The share of Bi replaced by Sb at which the mean nearest-neighbour distance of GaInBiAs (R3m) comes to 2.5738 Å, within 0.0010 Å, is sought. Calculations were performed with PBEsol in VASP 6.6.1. No settings other than 0, 25, 50, 75 and 100 % were considered in the calculations.

The value obtained in the first run, at 25 %, is 2.5657 Å.
As the value is too low and a single run gives no direction, a further run at 50 % is required. It gives 2.5592 Å.
As the last step led away from the target, 0 % is tried instead, on the other side, giving 2.5732 Å.
The search ends at 0 %, where 2.5732 Å meets the target. Three runs were needed.